This section follows a search among 10 crystals that contain silicon for a band gap of 0.558 eV, within 0.040 eV, in which the candidates are calculated one at a time with WC in FLEUR. All structures had first been relaxed with PBEsol, and the present calculations were carried out on these relaxed structures.

What is known in advance is the mean atomic mass of each candidate, set out below.

| candidate | structure | mean atomic mass (u) |
|---|---|---|
| SiC | Pnnm | 20.05 |
| SiGeSn2 | Cm | 84.53 |
| SiGe2 | I4_1/amd | 57.78 |
| ZrSi3GeSnN8 | R3m | 34.21 |
| WMoSi4 | Cmme | 65.36 |
| Ti2SiSn | Pmmm | 60.63 |
| FeRu2Si | Heusler | 71.52 |
| VCoSi | half-Heusler | 45.99 |
| Si3GeO8 | C2/m | 23.74 |
| SiSn | P-3m1 | 73.40 |

Earlier results for crystals that contain silicon show that those with a higher mean atomic mass mostly have a smaller band gap. This guides the choice among the candidates.

We begin with SiGeSn2, for which the calculation gives 0.000 eV. This is too low, so a crystal with a lower mean atomic mass comes next: SiSn, whose mean atomic mass is 73.40 u. It gives 0.000 eV. As the last result is too low, we move to Ti2SiSn, whose mean atomic mass is lower at 60.63 u, and obtain 0.000 eV. Being too low, this points towards a lower mean atomic mass. The candidate VCoSi, with a mean atomic mass of 45.99 u, gives 0.544 eV. The value lies within the tolerance, so this is the crystal the search was meant to find.